Question: at which strain along [001] under uniaxial stress does the mean nearest-neighbour distance of W3MoS8 (Imm2) reach 2.3808 Å, within 0.0020 Å? I answer it with PET-OMAD-S+D3(BJ) calculations in UPET. I can only run the calculations at -1.2, 0, +1.2 and +2.4 %.

Starting point: 0 %, giving 2.3851 Å. The value so far is too high. Since stretching a crystal usually moves its atoms apart, I moved to -1.2 %, which gives 2.3768 Å. Search finished with no setting inside the tolerance. -1.2 % and 0 % sit next to each other and their results enclose 2.3808 Å. The better of the two is -1.2 %, giving 2.3768 Å. A straight line through both results crosses 2.3808 Å at about -0.6 %.